At what share of Ge replaced by Si does the lattice parameter a of Ge3N4 (P31c) reach 7.826 Å, to within 0.020 Å? This is answered with a series of LDA calculations in the unnamed code. Only the settings 0, 25, 66.7, 75 and 100 % are available for runs in this workflow.

A first calculation at 66.7 % returns 7.876 Å. This is too high, and one run does not show which way to go, so a second run is made at 75 %. It gives 7.834 Å. The value of 7.834 Å at 75 % is within tolerance, so the search is complete after two runs.